The goal is the pressure at which ZnAu (CsCl type) has a volume per atom of 14.40 Å³, to within 0.09 Å³. Each run uses PBE in SIESTA 5.4.2. The choice of setting is limited to 0, 5, 10 and 20 GPa.

Start at 5 GPa. This gives 15.48 Å³. The result is too high, and pressure lowers the volume per atom. So 10 GPa is the next setting. It yields 15.09 Å³. Assuming a straight line through the last two runs, the target falls at about 18.8 GPa. The nearest setting, 20 GPa, gives 14.35 Å³. This meets the target, 14.40 Å³, within the tolerance. The search took three runs.